For SiSn3O8 (R-3), the biaxial strain in the (0001) plane is changed until the minimum direct gap is 2.61 eV, within 0.02 eV. All runs are done with HSE06@PBE in GPAW 26.7.0. These calculations start from structures relaxed with a different method, PBEsol. Only the values 0, +0.8, +1.6 and +2.4 % can be sampled in the calculations.

The first run, at 0 %, gives 3.04 eV. Run one used the outermost setting, and the value came out too high. The remaining settings are all on one side. The search moved to +1.6 %. This run gave 2.77 eV.

A linear estimate from the last two runs puts the target near +2.55 %. The closest setting is +2.4 %. It gives 2.60 eV. The result is within the tolerance, so the search stops. In total we made three runs.